This search looks for the shear strain between [100] and [010] that brings the minimum direct gap of GaAlSb2 (Cm) to 0.436 eV, with a tolerance of 0.010 eV, using RPBE calculations run in VASP. The geometries were taken from an earlier relaxation with PBE. Only the settings 0, +2.25, +4.5 and +6.75 % were available for the runs.

The first run, at 0 %, gives 0.572 eV.

Since the value from the first run is too high and that run already used the end of the range, every remaining candidate lies on one side. The next candidate, +4.5 %, gives 0.436 eV.

This is within the tolerance, and the search ends with two runs in total.